This part of the data set looks for a crystal among 11 crystals of three elements whose bulk modulus is 197.4 GPa, to within 5.0 GPa. Candidates are calculated one after the other with GFN1-xTB in tblite 0.8.0. For each candidate, the volume per atom is already available from earlier calculations and is collected in the table that follows.

```
candidate	volume per atom (Å³)
Si7Ge2Sn7 (P3m1)	26.88
Al2InP3 (P3m1)	23.11
Cu3I2Br (Cc)	27.99
In4As3P (P-43m)	27.66
Ga2AsP (Cm)	23.18
NbSi4C5 (I-4m2)	11.82
Si3SnC4 (P3m1)	11.75
GaAl3As4 (P3m1)	22.23
Al3In2P5 (R3m)	23.37
ScIn5N6 (Cm)	14.48
AlGa2As3 (Pm)	23.17
```

Since earlier results for crystals of three elements show that those with a larger volume per atom mostly have a lower bulk modulus, the volume per atom served as a guide in choosing the next candidate. The search starts with Al3In2P5, whose bulk modulus comes out at 68.6 GPa. That result is too low, so the next candidate is a crystal with a smaller volume per atom: Si3SnC4, whose volume per atom is 11.75 Å³. It gives 198.4 GPa. With this the search ended, since this crystal meets the target of 197.4 GPa, after two runs in total.